Which of the crystals of three elements has the wanted effective electron mass?

Question: which of these 10 crystals of three elements reaches an effective electron mass of 0.525 mₑ, within 0.020 mₑ? We answer it with LDA in VASP, one candidate per run.

The table below shows the minimum direct gap for each candidate. These values come from earlier calculations.

| candidate | minimum direct gap (eV) |
|---|---|
| Sc4InN5 (Immm) | 0.7 |
| CdSnO3 (C2/m) | 0.5 |
| Cd2TeSe (P-4m2) | 0.4 |
| AlGeTe3 (P-31m) | 0.9 |
| Al2SbAs (P3m1) | 0.4 |
| YGaN2 (P3m1) | 1.3 |
| Rb3ICl2 (P-6m2) | 3.2 |
| MgTiN2 (I-42d) | 2.7 |
| Y2Si3O9 (P6_3/mcm) | 4.8 |
| ScAlN2 (C2/m) | 1.6 |

This rule holds for crystals of three elements in earlier results: if the minimum direct gap is larger, the effective electron mass is mostly larger too. It guides the search.

1. We start with MgTiN2. Its effective electron mass comes out as 0.814 mₑ.
2. The result is too high. Next comes a crystal with a smaller minimum direct gap. We take AlGeTe3 (0.9 eV) and get 0.365 mₑ.
3. We draw a straight line through the last two results. It points to a minimum direct gap of about 1.5 eV. The closest remaining crystal is ScAlN2 (1.6 eV). Its result is 0.516 mₑ.

So this crystal is the one we wanted. We stop.